# Finding the thickness of a film with (110) faces that gives YPO4 (I4_1/amd) a chosen electron affinity

Using the unnamed code with PBEsol, we search for the thickness of a film with (110) faces at which YPO4 (I4_1/amd) reaches an electron affinity of 2.85 eV, within 0.02 eV. Calculations are available only at the following settings: 4.9, 7.3, 9.7 and 12.2 Å.

The first run, at 7.3 Å, gives 2.63 eV.

Too low, then. One result alone does not show the direction, so the next run is at 9.7 Å. The result is 2.55 eV.

That moved away from the target. We therefore turn to the other side and run at 4.9 Å, which gives 2.86 eV.

That is close enough to 2.85 eV, and the search stops after three runs.